Search for the biaxial strain in the (111) plane that gives Li2O (antifluorite) a target band gap

At which biaxial strain in the (111) plane does Li2O (antifluorite) have a band gap of 5.045 eV? A deviation of up to 0.006 eV is accepted. The search uses PBE calculations run in FLEUR MaX-R8.1. Each crystal structure was first relaxed with PBEsol. The present values were calculated afterwards. Runs are possible only at the following settings: -1.2, 0, +1.2 and +2.4 %.

At 0 %, the first run gives 5.031 eV. The value is too low. A single run cannot show the direction. So a second run is made at +1.2 %, giving 4.966 eV. The last change made things worse. The next setting, -1.2 %, lies in the opposite direction. It gives 5.046 eV. This matches the target of 5.045 eV closely enough. The search ends. An exact 5.045 eV would follow at roughly -1.12 %, by interpolation between runs.